Maximum zone-centre phonon frequency without LO shift of HfN (rock salt) as a function of pressure, and where it meets the target

Using PBE in SIESTA, I looked for the pressure that brings the maximum zone-centre phonon frequency without LO shift of HfN (rock salt) to 516 cm⁻¹, to within 2 cm⁻¹. Keep in mind that we can run it at 0, 2, 4, 6 and 8 GPa, and at no other setting.

I started at 0 GPa, which gave 473 cm⁻¹. Next comes 2 GPa, with a result of 481 cm⁻¹. The reason for this choice is that the first run, at an end of the available settings, gave a value that was too low, which leaves only one side open.

That is an improvement, but not yet enough, so the next setting was 6 GPa, further in the same direction. It gave 510 cm⁻¹. That step went the right way but not far enough, so the next run was at 8 GPa, further on. It gave 516 cm⁻¹. This result is close enough to 516 cm⁻¹, so no further runs are needed. The search took four runs in total.

The runs described so far are listed below in the order they were made.

| pressure (GPa) | max. phonon at Γ, no LO shift (cm⁻¹) |
|---|---|
| 0 | 473 |
| 2 | 481 |
| 6 | 510 |
| 8 | 516 |